### Finding a crystal with a wanted effective electron mass among crystals of space group Cm that contain selenium

Using PBEsol in VASP, we will calculate the effective electron mass of 10 crystals of space group Cm that contain selenium one by one until we find one at 0.069 mₑ, allowing a deviation of 0.006 mₑ.

From earlier calculations we already know the band gap of each candidate. The table lists them.

| candidate | band gap (eV) |
|---|---|
| Na2HgSiTeSe3 | 0.4 |
| Mg3Zn3Te2Se4 | 1.4 |
| Mg5SeS4 | 2.9 |
| Cd8Te6SeS | 0.4 |
| Ga2Se2S | 0.5 |
| CaMg5Se6 | 2.5 |
| Cd10Se9S | 0.5 |
| ZnCdSe2 | 0.8 |
| Zn3PbTe2Se2 | 0.8 |
| Cd4TeSe3 | 0.3 |

What do earlier results for crystals of space group Cm that contain selenium tell us? Mostly, a larger band gap goes together with a larger effective electron mass, and we will let this guide the choice. First on the list is CaMg5Se6, which gives an effective electron mass of 0.202 mₑ. Because the result is too high, we choose ZnCdSe2, whose band gap of 0.8 eV is smaller. Its result is 0.073 mₑ. This crystal matches the target, which ends the search after two runs.